Using the unnamed code with PBEsol, several runs were made to find the share of P replaced by As at which InP (zinc blende) has a volume per atom of 26.1 Å³, allowing a difference of 0.1 Å³. Calculations can only be carried out at the following settings: 0, 25, 50, 75 and 100 %.

A first run is made at 75 %, and it gives 27.5 Å³. The value is above the target. Since a single run does not show the direction, a second run at 25 % is needed, and it gives 26.1 Å³. Since this lies within the tolerance, no further runs are needed.